### Screening crystals that contain silicon by Young's modulus

We search 14 crystals that contain silicon for a Young's modulus of 203 GPa, with a tolerance of 10 GPa, calculating one candidate at a time with rigid-ion Morse in LAMMPS. From previous calculations we already know the mean nearest-neighbour distance of each candidate. These values are collected in the following table.

| candidate | mean nearest-neighbour distance (Å) |
|---|---|
| TiZn2Ni2SiO8 (Imm2) | 1.8084 |
| Mg4SiSnO8 (C2/m) | 1.9184 |
| SiGe3O8 (P2/m) | 1.8598 |
| MgZn3Si2Sn2O12 (R3) | 1.8930 |
| SiO2 (rutile) | 1.8118 |
| Li4SiO4 (Cmcm) | 1.7798 |
| Mg2Zn2SiSnO8 (Imm2) | 1.8443 |
| Sr2SiGeO6 (Fm-3m) | 2.0331 |
| Mg3SiO5 (P4/nmm) | 1.7970 |
| TiSiO4 (R-3m) | 1.6752 |
| Mg3ZnSi2O8 (P-3m1) | 1.7485 |
| Mg3NiSi2O8 (Pmc2_1) | 1.7351 |
| Mg2TiSiO6 (Cm) | 1.7608 |
| Sr2SiGeO6 (Pmma) | 2.0307 |

In earlier results for crystals that contain silicon, crystals with a larger mean nearest-neighbour distance have usually had a higher Young's modulus. The search makes use of this trend.

Our first candidate, TiSiO4, gives 95 GPa. The result is below the target, so we move to a crystal with a larger mean nearest-neighbour distance. We choose Mg3SiO5 (1.7970 Å), which gives 183 GPa. From a straight line through the two most recent results, we need a mean nearest-neighbour distance of about 1.8247 Å. SiO2, with 1.8118 Å, is the closest of the remaining candidates and gives 373 GPa. The result is above the target, so we move to a crystal with a smaller mean nearest-neighbour distance. We choose TiZn2Ni2SiO8 (1.8084 Å), which gives 222 GPa. Over four runs, no crystal matched. Taking the results and the search rule together, the mean nearest-neighbour distance of the crystal sought ought to lie between 1.7970 Å and 1.8084 Å. No candidate left untried has a value in that range, so the search ends here. The best result was 222 GPa, for TiZn2Ni2SiO8.